**Target degree of spin polarisation near the Fermi level: a search through crystals of space group P-6m2 that contain tin**

This search covers 11 crystals of space group P-6m2 that contain tin. It looks for a degree of spin polarisation near the Fermi level of 58.9 %, within 3.0 %. Each run is a PBEsol calculation in VASP for a single candidate. Earlier calculations give the volume per atom for every candidate. The table lists them.

| candidate | volume per atom (Å³) |
|---|---|
| TbSnAs | 24.4 |
| Co3Au3Sn2 | 15.6 |
| Mn3Fe3GeSn | 12.3 |
| V3Mn3Sn2 | 14.1 |
| ZnCr4SnC2 | 11.6 |
| MnGa2SnO6 | 11.4 |
| Fe3Ni3Sn2 | 12.8 |
| CoAu2Sn | 19.2 |
| Mn3Fe3Sn2 | 13.2 |
| Co4GeSn | 12.2 |
| Cr3Fe3Sn2 | 13.6 |

For crystals of space group P-6m2 that contain tin, earlier results link the volume per atom to the degree of spin polarisation near the Fermi level. A larger volume per atom mostly means a higher degree of spin polarisation near the Fermi level. Candidates are chosen accordingly.

ZnCr4SnC2 is calculated first. It gives 3.1 %. The value lies below the target. So the next candidate should have a larger volume per atom. CoAu2Sn is chosen, at 19.2 Å³. Its result is 72.4 %. The value lies above the target. So the next candidate should have a smaller volume per atom. Co3Au3Sn2 is chosen, at 15.6 Å³. Its result is 59.6 %. This is the crystal looked for. The search concludes.